The question considered here is which biaxial strain in the (001) plane brings the density of Nb4N3 (I4/mmm) to 7.963 g/cm³, to within 0.020 g/cm³. It is answered by calculations in MACE 0.3.16 with MACE-MPA-0. Runs were possible at 0, +1, +2 and +3 % only, and the discussion below is confined to these settings.

Beginning at 0 %, the first run returns 8.140 g/cm³. At +2 %, the calculation gives 7.922 g/cm³. This setting was selected because the preceding value was too high and because stretching a crystal usually lowers its density.

Since the results at 0 % and +2 % bracket the target, an intermediate setting, +1 %, is chosen next. The result is 8.030 g/cm³. It follows that none of the available settings satisfies the criterion. The target of 7.963 g/cm³ lies between the values obtained at +1 % and +2 %, two neighbouring settings, but each deviates by more than the tolerance. The smaller deviation belongs to +2 %, at 7.922 g/cm³. By linear interpolation, the target would be reached at approximately +1.6 %.

The runs described above are collected in the table below, in the order in which they were carried out.

```
strain (%),density (g/cm³)
0,8.140
2,7.922
1,8.030
```